**On the minimum direct gap of crystals that contain gallium and the choice of a crystal with a set value**

The question is which of 16 crystals that contain gallium has a minimum direct gap of 5.8 eV, within 0.2 eV. The minimum direct gap is calculated with r2SCAN in the unnamed plane-wave code, one candidate at a time. Values of the volume per atom from earlier calculations are available for all candidates and are given in the table.

| candidate | volume per atom (Å³) |
|---|---|
| AlGa3AsPN2 (Cm) | 15.614 |
| Lu2Sc2Ga2InN7 (Imm2) | 11.626 |
| AlGa2In3N6 (P31m) | 13.268 |
| ZnGaTlO4 (R3m) | 12.217 |
| TaNbGa2O8 (P2) | 10.602 |
| Ga3AlN4 (Pm) | 11.129 |
| GaCuW2O8 (P2) | 10.687 |
| AlGaO3 (C2/m) | 10.014 |
| Sc3AlGaN5 (Cm) | 10.430 |
| AlGaAsP (Cm) | 21.580 |
| AlGaTe5 (I-4) | 33.017 |
| GaSb (R-3m) | 29.076 |
| Al3GaO6 (R3) | 8.772 |
| Ga3As2P (Imm2) | 21.871 |
| LaGa2N3 (P-3m1) | 12.152 |
| Sc3GaIn2N6 (R3) | 14.146 |

Among crystals that contain gallium, a larger volume per atom has in earlier results mostly gone with a smaller minimum direct gap, which served as a guide in choosing the next candidate.

The first candidate is GaSb, whose minimum direct gap comes out as 0.3 eV.

As the value is below the target, Al3GaO6 is chosen next for its smaller volume per atom of 8.772 Å³, and it gives 5.9 eV.

This crystal is therefore the one that was sought, and the search ended there.